We are looking for a crystal with an effective electron mass of 0.403 mₑ, give or take 0.010 mₑ, among 9 crystals that contain phosphorus. Each candidate is calculated in turn with HSE06, using VASP 6.6.1.

From earlier work, the band gap of each candidate is as follows.

```
candidate           band gap (eV)
Al3GaSb3P (R3m)              1.03
SiSnPb2P4 (I-4)              0.42
Al2Ga4As3P3 (P3m1)           1.85
Zn2SiSnP4 (I-4)              2.05
InPF6 (R-3)                  5.96
Zn4SiSn3P8 (C2)              1.98
Na3P (ReO3 type)             0.93
Mg2PN3 (Cmc2_1)              5.13
ZnPbP2 (I-42d)               0.57
```

Among crystals that contain phosphorus, a larger band gap has mostly gone with a larger effective electron mass in earlier results. The search uses this as a guide. The calculation for SiSnPb2P4, the first candidate, gives 0.282 mₑ. The value falls short, so we pick Al2Ga4As3P3, with a larger band gap of 1.85 eV. Result: 0.198 mₑ. The rule of thumb fails for Al2Ga4As3P3, whose result is further off than before. So more than band gap is at work here. Carrying on. Since that is too low, Mg2PN3 is run next for its larger band gap (5.13 eV). It gives 0.403 mₑ. This crystal meets the target of 0.403 mₑ, so no further candidates need checking.